At what biaxial strain in the (001) plane does the minimum optical phonon frequency of Al4AsP3 (Amm2) reach 56 cm⁻¹, within 1 cm⁻¹? To be settled by GFN1-xTB calculations in tblite. We are restricted to -3.6, -2.4, -1.2 and 0 %. Any other setting cannot be run.

At 0 % the result is 69 cm⁻¹.

An end setting was used first and its value is too high. Only one side is left to search, and −2.4 % comes next, with 62 cm⁻¹.

From a linear estimate the target lies at about −4.5 %. The run at −3.6 %, as near as is available, gives 56 cm⁻¹.

This is close enough to 56 cm⁻¹, so the search ends here, after three runs.